Using PBEsol in CP2K, I went through 15 crystals of 5 elements one at a time to find one with a band gap of 1.934 eV, allowing 0.100 eV. I used structures that had been relaxed beforehand with PBE. The table below gives the known mean atomic mass of each candidate.

```
candidate,mean atomic mass (u)
K4Na2Al2As3P (Cm),42.7
CdSiGeSnO7 (P1),40.3
La4MnFeRu2Si4 (I-42m),81.7
Ba3ZrRuSnO9 (Amm2),57.8
YSc2Al2InN6 (C2),36.0
SrLi8MgB4O12 (P2/m),15.5
Na12CuAgAu2O8 (Amm2),40.4
YTaNbAlO8 (P2),43.1
NaLiTaNbO6 (R3),40.0
K2NaAlAsP (Ima2),39.0
Zn3Hg2Te2Se2S (Cm),104.3
NaTeH6O6F (R3),18.1
Hf4SiGeSn2O16 (Pmmm),54.5
ScTaAlGaSi2 (C2),63.1
ZrHfSn2Pb4O12 (Amm2),76.4
```

Earlier results for crystals of 5 elements showed that those with a higher mean atomic mass mostly had a smaller band gap, so I used that to guide the choice.

1. My first pick was Zn3Hg2Te2Se2S, with a result of 0.000 eV.
2. The result fell short, so the next pick was ZrHfSn2Pb4O12, which has a lower mean atomic mass (76.4 u). That gave 1.882 eV.

The result was within the tolerance, so the search among the crystals ended here after two runs.